At what pressure is the density of Zn5Se2S3 (R3m) equal to 4.726 g/cm³, within 0.008 g/cm³? We settle this with Stillinger-Weber calculations in LAMMPS. Calculations can be done at 0, 1, 2 and 3 GPa and at no other settings.

The first run, at 0 GPa, gives 4.574 g/cm³. We are too low at the moment. Recall that pressure raises the density. Following that, we try 2 GPa next, which gives 4.677 g/cm³.

Drawing a straight line through the last two results, we expect the target at about 3.0 GPa. At 3 GPa, the nearest setting we can use, the result is 4.724 g/cm³. The run at 3 GPa gives 4.724 g/cm³, close enough to 4.726 g/cm³, and we stop after three runs.